We search 9 crystals that contain mercury for one with an effective hole mass of 0.321 mₑ to within 0.030 mₑ, running PBEsol calculations in FLEUR MaX-R8.1 one candidate at a time. The table below lists the minimum direct gap for every candidate, taken from earlier calculations.

```
candidate  structure  minimum direct gap (eV)
MgHgS2         P-4m2                    1.068
HgF2        fluorite                    0.784
ZnHgS2           R3m                    0.349
HgPbSe2         P3m1                    0.555
MgHgS2          R-3m                    2.037
MgHgS2           R3m                    0.693
Mg2HgSeS2       P3m1                    0.636
ZnHgS2          P3m1                    0.382
BeHgS2         P-4m2                    1.081
```

Among crystals that contain mercury, a larger minimum direct gap has mostly gone with a larger effective hole mass in earlier results, which helps us decide what to try.

1. For MgHgS2 (R-3m), the first candidate, we obtain 0.955 mₑ.
2. With the result above the target, the next choice is BeHgS2, which has a smaller minimum direct gap of 1.081 eV. Its result is 0.301 mₑ.

This crystal is the one we were looking for, and the search stops here.